The target was a gap between filled and empty levels of 2.2 eV, with a tolerance of 0.1 eV, and the candidates were 9 nitrogen-doped crystals. Each run used r2SCAN in the unnamed code and covered a single candidate.

From earlier calculations, the change in volume per atom was available for all candidates, as shown here.

```
candidate  crystal structure                     defect  change in volume (%)
SnTe               rock salt  N-doped, cell of 32 atoms                 -0.81
Zn3CdO4                 P3m1  N-doped, cell of 48 atoms                 -0.04
InBO3                   R-3c  N-doped, cell of 40 atoms                  0.59
TiNiO3                   R-3  N-doped, cell of 40 atoms                 -0.33
Ga3InO6                   Cm  N-doped, cell of 30 atoms                  0.83
AgSbS                   Pnma  N-doped, cell of 24 atoms                 -3.80
MgZnO2                  P3m1  N-doped, cell of 36 atoms                  0.46
Al4SnO8                 C2/m  N-doped, cell of 39 atoms                  0.70
La2MgHfO6             P2_1/c  N-doped, cell of 40 atoms                  0.48
```

For nitrogen-doped crystals, earlier results indicated that a larger change in volume per atom mostly went with a larger gap between filled and empty levels. We used this to choose among the candidates.

A first run was made for N-doped Zn3CdO4, giving 0.0 eV. The last value fell short of the target, so N-doped Ga3InO6, with its larger change in volume per atom of 0.83 %, was calculated next, giving 2.2 eV. The value was close enough to 2.2 eV, and the search stopped with this crystal.